At what strain along [001] under uniaxial stress does the volume per atom of HfNbCr2Mo4 (P4/mmm) come to 15.464 Å³, within 0.010 Å³? Calculations with r2SCAN in GPAW 26.7.0 answer this. The runs are restricted to -1, 0, +1 and +2 %.

A first calculation at +2 % yields 15.534 Å³.

With the current value too high, the search moves to +1 %, because stretching a crystal usually gives it more volume. This setting gives 15.464 Å³.

As this lies within the tolerance, no further runs are needed. The search took two runs.